Among 10 crystals that contain aluminium, a crystal with a band gap of 1.68 eV, to within 0.10 eV, was sought. Candidates were calculated one after another with TASK, using GPAW 26.7.0. The calculations used structures that had previously been relaxed with PBEsol. Values of the mean atomic mass, already known for every candidate, are given in the table below.

```
candidate	structure	mean atomic mass (u)
GaAlSb2	P-4m2	85.1
GaAlAs2	P-4m2	61.6
GaAlN2	P-4m2	31.2
AlInS2	Pmn2_1	51.5
AlInAsP	Pmm2	61.9
ScAlO3	R3c	24.0
AlInAs2	P-4m2	72.9
AlInO3	R3c	38.0
GaAlP2	P-4m2	39.7
AlGaInP3	P3m1	50.7
```

Earlier results for crystals that contain aluminium showed that those with a higher mean atomic mass mostly had a smaller band gap, and this guided the choice of candidates.

The search began with AlGaInP3, which gave a band gap of 2.18 eV. Being too high, the result led to the choice of GaAlAs2, a crystal with a higher mean atomic mass of 61.6 u, which yielded 2.01 eV. A straight line through the last two results put the target at a mean atomic mass of about 82.8 u. Of the candidates left, GaAlSb2 came nearest, at 85.1 u, and it gave 1.19 eV. By a linear estimate from the two latest results, the target corresponds to a mean atomic mass of about 71.1 u. The closest remaining candidate, AlInAs2 at 72.9 u, yielded 1.99 eV. After four runs, the search was closed without a result. The rule that guided it, applied to the values already obtained, called for a mean atomic mass between 72.9 u and 85.1 u. No candidate that remained untried fell within these bounds, and the nearest value found was 1.99 eV, for AlInAs2.